### Picking out one of the crystals that contain carbon by its shear modulus

Out of 10 crystals that contain carbon, which one has a shear modulus of 176.8 GPa within 4.0 GPa? Candidates are calculated one at a time with PET-OMAD-S in UPET to answer this. The table below lists the formation energy for each candidate, taken from earlier calculations.

\begin{tabular}{lrr}
\hline
candidate & structure & formation energy (eV/atom) \\
\hline
WSiC2 & Pm & 0.3198 \\
Hf2Ti2C3N & R3m & -1.2191 \\
Ge2Pb5C3 & R3m & 1.0947 \\
HfMoC2 & P-3m1 & -0.1676 \\
MoSiC2 & Ima2 & 0.3236 \\
Hf3TiSi2C6 & P31m & -0.1545 \\
Si3GeC2 & C222 & 0.1769 \\
Nb4W2C3 & C2/m & -0.3872 \\
Zr5CN4 & C2/m & -1.7980 \\
Ti4C3N & Pm-3m & -1.2282 \\
\hline
\end{tabular}

Among crystals that contain carbon, earlier results indicate that a higher formation energy usually goes with a lower shear modulus. That trend is used to guide the search. First up is HfMoC2, with a result of 151.5 GPa. Being too low, this calls for a candidate with a formation energy that is lower. Hf2Ti2C3N, at -1.2191 eV/atom, gives 175.2 GPa. This crystal fits the requirement, so no further candidates need to be checked.